Target: a minimum direct gap of 2.27 eV (tolerance 0.01 eV) for SiH (P-3m1), adjusted through the biaxial strain in the (0001) plane. Method: LDA, FLEUR. Atomic positions and cell parameters were taken from earlier relaxations with r2SCAN+D3(BJ). Within this data set, the setting takes the values -3, -2, -1 and 0 % only.

Starting at 0 %, the calculation gives 2.07 eV. An end setting was used first and its value is too low. Only one side is left to search, and -1 % comes next, with 2.15 eV. The last step went in the right direction but not far enough, so the next run was made further on, at -2 %. It gives 2.21 eV. Drawing a straight line through the last two points places the target at about -3.0 %. The run at -3 %, the nearest available setting, gives 2.27 eV. With this result inside the tolerance, the search is complete. It required four runs.